## On the share of Fe replaced by Cr required for a given lattice parameter c of MnFe5 (P-3m1)

This section seeks the share of Fe replaced by Cr that brings the lattice parameter c of MnFe5 (P-3m1) to 4.895 Å within 0.001 Å, using a series of PET-OMat-S calculations in UPET 0.3.1. The set of settings at which calculations were possible is limited to 0, 3.33, 6.67 and 20 %.

The starting point is 20 %, for which the calculation returns 4.870 Å. A value that is too low at an extreme setting leaves only one direction open. Accordingly, 6.67 % was examined next, and it gave 4.895 Å. The result is therefore within the tolerance, and the search concludes.